Which of 15 crystals of space group C2/m has a longitudinal speed of sound of 8.911 km/s, within 0.200 km/s? The longitudinal speed of sound was calculated with PBEsol in the unnamed plane-wave code, one candidate at a time.

The mean atomic mass of every candidate is already known and is listed below.

\begin{tabular}{lr}
\hline
candidate & mean atomic mass (u) \\
\hline
Ti3Pb2O8 & 52.8 \\
Ti3GeO8 & 28.7 \\
Nb2Mn2O7 & 37.1 \\
Sr4GeSnO8 & 47.8 \\
AlGa2Cu3S6 & 45.8 \\
MgVSe2 & 58.3 \\
Sc3GaIn2N6 & 43.2 \\
W6Mo & 171.3 \\
LiAsSe2 & 60.0 \\
ZrHfTi4N6 & 45.4 \\
Sc3Ga4InO12 & 36.0 \\
Si3GeO8 & 23.7 \\
CaCu2Sn2 & 80.9 \\
Ni2Pt2W & 138.3 \\
Cs2NaCuO2 & 64.1 \\
\hline
\end{tabular}

For crystals of space group C2/m, previous calculations suggest a simple rule: where the mean atomic mass is higher, the longitudinal speed of sound is mostly lower. The next candidate is picked accordingly.

The first candidate is CaCu2Sn2, whose longitudinal speed of sound comes out at 4.146 km/s. Below the target, so the search turns to a lower mean atomic mass. For Si3GeO8, with a mean atomic mass of 23.7 u, the result is 10.464 km/s. A linear estimate from the last two results points to a mean atomic mass near 37.8 u. The closest remaining candidate is Nb2Mn2O7, at 37.1 u, which yields 5.321 km/s. The last two results, joined by a straight line, suggest a mean atomic mass of about 27.7 u. The nearest candidate still available is Ti3GeO8 at 28.7 u. It gives 9.019 km/s. This crystal is the one we were looking for, so the search stops here.